Step by step: reaching a chosen lattice parameter a in NbAg3S4 (P-43m) by changing the share of S replaced by Te

At which share of S replaced by Te does the lattice parameter a of NbAg3S4 (P-43m) reach 5.961 Å, within 0.010 Å? We answer this with calculations using PET-OMAD-S in UPET. Runs are available at 0, 25, 50 and 75 % and at no other settings.

Starting at 25 %, the calculation returns 6.015 Å. We are above the target, so we need a second point to see the trend. At 75 % we get 6.216 Å. A straight line through the last two runs reaches the target at about 12 %. The nearest available setting is 0 %, which gives 5.955 Å. That result is close enough to 5.961 Å, and we can stop.